Using the unnamed code at the r2SCAN+rVV10 level, we searched for the strain along [1-100] under uniaxial stress giving BN (P-6m2) a minimum optical phonon frequency of 47.0 cm⁻¹, within 0.5 cm⁻¹. We can carry out calculations at -4.5, -3, -1.5 and 0 %, and at no other settings.

The run at −1.5 % comes out at 51.1 cm⁻¹. The value lies above the target, so a second point at 0 % was calculated to fix the direction. It gives 54.7 cm⁻¹.

From the last two runs, a linear estimate gives roughly −3.2 %. The run at −3 %, the closest available, yields 47.0 cm⁻¹. This is close enough to 47.0 cm⁻¹, and the search ends after three runs.

The table below summarises each run in turn, in the order carried out.

| strain (%) | min. optical phonon at Γ (cm⁻¹) |
|---|---|
| −1.5 | 51.1 |
| 0 | 54.7 |
| −3 | 47.0 |